Calculations with MACE-MPA-0 in MACE 0.3.16, made one candidate at a time, are used to find which of 9 crystals that contain titanium reaches a volume per atom of 21.103 Å³, within 0.200 Å³.

The mean atomic mass of each candidate is already known, and is listed below.

| candidate | structure | mean atomic mass (u) |
|---|---|---|
| TiTaVWC2 | Pm | 81.3 |
| Ti4NbN5 | I4/mmm | 35.4 |
| ZrTi2TaSi4 | Pm | 60.0 |
| Ti3W4 | I4mm | 125.6 |
| Ti2AlGa | Cmmm | 48.1 |
| Ti4Pt4SnPb3 | P-43m | 142.7 |
| ZrHfTi2N4 | P2/m | 52.7 |
| Eu2TiSnO6 | P4/mmm | 56.6 |
| TiWC | P3m1 | 81.2 |

Looking at earlier results for crystals that contain titanium, a higher mean atomic mass generally comes with a larger volume per atom. This trend, limited to crystals that contain titanium, shapes the search. The first candidate is Ti3W4, with a volume per atom of 16.331 Å³. Too low, so we turn to a higher mean atomic mass, choosing Ti4Pt4SnPb3 (142.7 u), which gives 20.989 Å³. That settles it: this is the crystal that meets the target of 21.103 Å³.